**The thickness of a film with (100) faces at which WMoSi2Ge2 (C2/m) reaches a desired surface energy**

To find where the surface energy of WMoSi2Ge2 (C2/m) comes to 2.184 J/m², within 0.002 J/m², we vary the thickness of a film with (100) faces and calculate each setting with PBEsol in Quantum ESPRESSO 7.5. Each candidate setting must come from this list: 4, 8, 12 and 16 Å.

A first calculation at 16 Å yields 2.189 J/m². The search starts at an extreme setting, and the value there is too high. That leaves only one direction to go. Setting 8 Å comes next and yields 2.133 J/m².

The target sits somewhere between 8 Å and 16 Å. A run at 12 Å returns 2.185 J/m². This one is within the tolerance, and the search finishes.